Volume per atom of HfTi3O8 (C222) as a function of share of Ti replaced by Nb

The aim here is to find the share of Ti replaced by Nb at which HfTi3O8 (C222) has a volume per atom of 13.208 Å³, give or take 0.060 Å³. Each run uses PBE in VASP 6.6.1. Runs can be done only at 0, 33.3, 66.7 and 100 %, and at no other settings.

At 100 %, the first result is 13.555 Å³. Run one used an extreme setting, and its value was too high. That leaves settings on one side only, and 66.7 % comes next, giving 13.225 Å³. This result is within tolerance, and the search is done.